Among 9 crystals that contain arsenic, I am looking for one with an effective hole mass of 1.38 mₑ, within 0.02 mₑ. I calculate the effective hole mass one candidate at a time with PBE in CP2K.

Here are the known values of the band gap for the candidates, taken from earlier calculations.

```json
[
  {"candidate": "Al5AsP4", "structure": "R3m", "band gap (eV)": 1.40},
  {"candidate": "AsPS4", "structure": "I-4", "band gap (eV)": 0.94},
  {"candidate": "Al4GaIn2As7", "structure": "Imm2", "band gap (eV)": 0.50},
  {"candidate": "TlAg2AsO4", "structure": "I-42m", "band gap (eV)": 1.59},
  {"candidate": "Al3As2P", "structure": "Cc", "band gap (eV)": 1.52},
  {"candidate": "Al3In2SbAs4", "structure": "Cm", "band gap (eV)": 0.48},
  {"candidate": "Al2B3As5", "structure": "C2", "band gap (eV)": 1.02},
  {"candidate": "Ga3As2P", "structure": "I-4m2", "band gap (eV)": 0.54},
  {"candidate": "AlGa2As2P", "structure": "I-4m2", "band gap (eV)": 1.02}
]
```

Among crystals that contain arsenic, earlier results show that a larger band gap mostly goes with a larger effective hole mass. I let this guide which candidate to try.

Starting with Al5AsP4, I get 0.39 mₑ for the effective hole mass.

Since the result is too low, I moved to TlAg2AsO4, whose band gap is larger at 1.59 eV. The result is 1.39 mₑ.

This crystal meets the target of 1.38 mₑ, and I stopped the search here.